### Finding the share of Si replaced by Ge that gives SiO2 (P4_12_12) a chosen density

Our task is to find the share of Si replaced by Ge at which SiO2 (P4_12_12) has a density of 3.02 g/cm³, within 0.08 g/cm³. Calculations with PBE, run in VASP, will answer it. We can carry out runs at 0, 25, 50, 75 and 100 % and at no other settings.

We begin at 75 % and obtain 3.33 g/cm³.

The value is too high, but from one run we cannot tell the direction. So we try 25 %, which gives 2.57 g/cm³.

By a straight-line estimate from the two latest runs, we need about 55 %. The closest setting is 50 %, which gives 2.98 g/cm³.

The search is finished, since this value is close enough to 3.02 g/cm³. It took three runs.

To keep track of the procedure, the table below shows every run in turn, from the first to the last.

\begin{tabular}{lr}
\hline
share replaced (\%) & density (g/cm³) \\
\hline
75 & 3.33 \\
25 & 2.57 \\
50 & 2.98 \\
\hline
\end{tabular}